Target: an electronic permittivity of 5.891 for BaYSe2F (P4/mmm), within 0.010. The biaxial strain in the (001) plane is varied in PBEsol runs with Quantum ESPRESSO. The only available settings are -3, -2, -1 and 0 %.

First run at 0 %: 5.856. The opening run took the outermost setting and fell short of the target. This leaves a single direction open. Moving to -2 % gives 5.983. From the last two runs, a straight line points to about -0.6 %. Running at the nearest setting, -1 %, gives 5.914. The results for -1 % and 0 % lie on either side of the target 5.891, but neither is within tolerance. The closest is -1 % at 5.914. A straight line between the two results reaches the target at about -0.6 %.